# Screening crystals that contain arsenic for a target effective electron mass

Using revPBE in FLEUR MaX-R8.1, we calculate the effective electron mass of 9 crystals that contain arsenic in sequence until one reaches 0.04 mₑ within 0.01 mₑ. The structures used here were obtained from an earlier relaxation with PBEsol.

Earlier calculations give the band gap of each candidate:

```
candidate    structure  band gap (eV)
CaZn2As2         P-3m1          0.576
Ca4AsPO           I4mm          1.283
Al2AsP             R3m          1.432
Al4Sb3As         I-42m          1.139
Al2BAsP2         I-4m2          0.705
SrCdAsI           Pmm2          1.010
In6AsP5           P3m1          0.453
Ca4As2O         I4/mmm          1.212
BAs        zinc blende          1.208
```

For crystals that contain arsenic, a larger effective electron mass has mostly been found together with a larger band gap, and the selection relies on this.

The first candidate is CaZn2As2, with an effective electron mass of 0.21 mₑ. The value is too high. Next comes In6AsP5, with a smaller band gap of 0.453 eV, giving 0.04 mₑ. After two runs, this crystal is identified as the one sought.